Among 11 films that contain bromine, which one has an electron affinity of 2.7 eV, within 0.1 eV? Calculations with PBE in GPAW check one candidate at a time. The table below gives the mean nearest-neighbour distance for each candidate. The values come from earlier calculations.

<table>
<tr><th>candidate</th><th>crystal structure</th><th>film</th><th>mean nearest-neighbour distance (Å)</th></tr>
<tr><td>CdBiS2Br(100)</td><td>C2/m</td><td>19.9 Å</td><td>2.63</td></tr>
<tr><td>K2IBr(110)</td><td>P4/mmm</td><td>14.8 Å</td><td>3.51</td></tr>
<tr><td>CrCuAsBr(11-20)</td><td>R3m</td><td>7.4 Å</td><td>2.40</td></tr>
<tr><td>CsPbBr3(010)</td><td>Pnma</td><td>9.3 Å</td><td>3.00</td></tr>
<tr><td>NaAgBrCl(11-20)</td><td>R3m</td><td>4.1 Å</td><td>2.51</td></tr>
<tr><td>CsGeBr3(11-20)</td><td>R3m</td><td>8.0 Å</td><td>2.77</td></tr>
<tr><td>NaBr(110)</td><td>rock salt</td><td>10.6 Å</td><td>2.93</td></tr>
<tr><td>Rb2SnBr6(111)</td><td>Fm-3m</td><td>19.1 Å</td><td>2.90</td></tr>
<tr><td>K3BrCl2(11-20)</td><td>P-6m2</td><td>8.9 Å</td><td>3.06</td></tr>
<tr><td>CsKBr2(11-20)</td><td>R-3m</td><td>9.9 Å</td><td>3.33</td></tr>
<tr><td>CsGeBr2Cl(010)</td><td>Cm</td><td>16.0 Å</td><td>2.73</td></tr>
</table>

We choose by mean nearest-neighbour distance. For films that contain bromine, a larger mean nearest-neighbour distance has mostly gone with a smaller electron affinity. The calculation for CsKBr2(11-20) comes first. It gives an electron affinity of 1.7 eV. The result is below the target. We pick a crystal with a smaller mean nearest-neighbour distance. This is CsPbBr3(010), at 3.00 Å. It gives 2.7 eV. The result meets 2.7 eV. This is the crystal we sought, found after two runs.